A search by maximum zone-centre phonon frequency without LO shift among crystals that contain hafnium

Search among 13 crystals that contain hafnium for a maximum zone-centre phonon frequency without LO shift of 226.93 cm⁻¹, within 20.00 cm⁻¹. Each maximum zone-centre phonon frequency without LO shift is calculated separately, with MACE-MPA-0 in MACE 0.3.16.

From earlier calculations, the mean nearest-neighbour distance is known for every candidate. It is listed below.

```
candidate     structure  mean nearest-neighbour distance (Å)
Mg2HfGeO6            R3                               1.9773
HfTaSiGe             Pm                               2.5684
Hf3Nb2SiN6        P-3m1                               2.1684
BaSrHf2O6          Pmm2                               2.2480
Sr2HfTiO6          C2/m                               2.1103
HfCd2SnO6          I4/m                               2.1283
HfW2        cubic Laves                               2.8534
HfTaCo4Ge4         Cmmm                               2.4109
Hf3CrN4            C2/m                               2.1896
ZrHfGe2O8         P-4m2                               1.9507
HfNbV2O8           C2/m                               2.0159
HfTiCrN3           P3m1                               2.1153
HfSiN2O            P2_1                               1.7491
```

Earlier data on crystals that contain hafnium help here. Those with a larger mean nearest-neighbour distance tend to have a lower maximum zone-centre phonon frequency without LO shift. So the mean nearest-neighbour distance points to the next candidate. HfTaSiGe is calculated first. It gives 368.07 cm⁻¹. Too high. Next comes a crystal with a larger mean nearest-neighbour distance, HfW2 (2.8534 Å). Result: 216.27 cm⁻¹. This crystal matches the target 226.93 cm⁻¹. The search stops after two runs.